For CaHfCo5Ni5 (Cmm2), which strain along [010] under uniaxial stress brings the volume per atom to 12.05 Å³, give or take 0.01 Å³? We find out by running LDA in VASP. Keep in mind that the runs are limited to -3.6, -2.4, -1.2 and 0 %.

The first run, at -1.2 %, gives 12.15 Å³. So far the result is too high. We know that stretching a crystal usually gives it more volume. That points us to -2.4 %, and this run gives 12.10 Å³.

The last two runs, joined by a straight line, point to roughly -3.6 %. We take -3.6 %, the nearest option, which gives 12.05 Å³. That is within the tolerance, so the search ends here after three runs.

The table below lists all the runs described above, in the order they were made.

| strain (%) | volume per atom (Å³) |
|---|---|
| -1.2 | 12.15 |
| -2.4 | 12.10 |
| -3.6 | 12.05 |